**Finding the strain along [001] under uniaxial stress that gives Au2O3 (Fdd2) the wanted volume per atom**

Task: find the strain along [001] under uniaxial stress at which the volume per atom of Au2O3 (Fdd2) reaches 13.157 Å³, within 0.007 Å³. We answer this with AM05 calculations in SIESTA. Only the settings 0, +0.8, +1.6 and +2.4 % can be used for the runs.

We start at 0 %. The result is 13.111 Å³.

The value so far is too low. Since stretching a crystal usually gives it more volume, we move to +0.8 %. It gives 13.156 Å³.

That meets the target of 13.157 Å³. No more runs are needed.